Minimum direct gap of crystals that contain tin: search for a target value

The aim is a crystal among 11 crystals that contain tin whose minimum direct gap is 0.4 eV, within 0.1 eV. The minimum direct gap is obtained with LDA in GPAW for one candidate after another. Before these calculations, all structures had been relaxed with rev-vdW-DF2.

For each candidate, the mean atomic mass is known in advance:

| candidate | mean atomic mass (u) |
|---|---|
| Ge3SnSe2S2 (Imm2) | 69.8 |
| PbSnS2 (Pmn2_1) | 97.5 |
| SnBi2Sb2Te7 (P3m1) | 139.4 |
| MgCdSn2O4 (Pm) | 54.8 |
| Sn2SeS (Amm2) | 87.1 |
| WSiSnO6 (R3) | 47.4 |
| SrSnCO (P3m1) | 58.6 |
| ZnSnO2 (Cm) | 54.0 |
| SnPbO2 (Pmn2_1) | 89.5 |
| SnPb7Se6S2 (Pm) | 131.7 |
| GeSnTeSe (R3m) | 99.5 |

The choice among crystals that contain tin is guided by earlier results. Within crystals that contain tin, a higher mean atomic mass mostly comes with a smaller minimum direct gap.

A first calculation for PbSnS2 yields 1.0 eV. Too high, so the search moves to a higher mean atomic mass. SnPb7Se6S2, with 131.7 u, gives 0.2 eV. The result falls short of the target. GeSnTeSe, whose mean atomic mass is lower at 99.5 u, follows and gives 0.3 eV. The search ends with this crystal, which meets the target of 0.4 eV after three runs.